At which biaxial strain in the (001) plane does the in-plane stress of Ru2Bi2O7 (Fd-3m) reach -2.8 GPa, within 0.3 GPa? I answer this with PET-OMat-S+D3(BJ) calculations in UPET. Runs are available at -1, -0.5, +0.5 and +1 % and at no other settings.

At +1 %, the result is 2.8 GPa. Result so far: too high. It is known that more stretching needs more tensile stress, which points to +0.5 %. That run gives 1.4 GPa. Drawing a straight line through the last two results puts the target near -1.00 %. At -1 %, the nearest setting, I obtain -2.9 GPa. This result lies within the tolerance of the target, and I stop after three runs.